### Tuning the band gap of ScAl4InN6 (Cm) by biaxial strain in the (010) plane

I want the biaxial strain in the (010) plane at which the band gap of ScAl4InN6 (Cm) reaches 2.777 eV, within 0.005 eV. I calculate it with PBEsol in GPAW. My choice is limited to -1.5, -0.75, 0, +0.75 and +1.5 %.

First run, at 0 %: 2.853 eV.

The value is too high, and one run gives no direction. Second run at -0.75 %: 2.873 eV.

Further from the target than before. I switch sides and run +1.5 %, which gives 2.777 eV.

+1.5 % meets the target with 2.777 eV. I needed three runs.